## Setting the density of ZnCu6Ge (P-6m2): a search over biaxial strain in the (0001) plane

Calculations with PET-OMAD-S in UPET determine the biaxial strain in the (0001) plane at which ZnCu6Ge (P-6m2) has a density of 8.915 g/cm³, to within 0.020 g/cm³. Runs are available only at -1.6, -0.8, 0, +0.8 and +1.6 %.

The first run, at 0 %, gives 8.999 g/cm³. The last result was too high. Given that stretching a crystal usually lowers its density, +0.8 % is chosen next. It yields 8.913 g/cm³. The target was 8.915 g/cm³. This result is within tolerance, and the search stops here. By interpolation, the value 8.915 g/cm³ is reached at about +0.781 %.